Biaxial strain in the (001) plane as a handle on the density of Si7C (P-43m)

Let's find, for Si7C (P-43m), the biaxial strain in the (001) plane at which the density is 2.491 g/cm³, allowing 0.008 g/cm³ either way. The calculations are done with r2SCAN in GPAW. The runs available to us cover -4.5, -3, -1.5 and 0 %, and nothing in between.

Our first run is at −1.5 %, and it returns 2.544 g/cm³.
With the value too high, and given that stretching a crystal usually lowers its density, the next setting to try is 0 %. It gives 2.495 g/cm³.
Close enough to 2.491 g/cm³, and the search ends after two runs.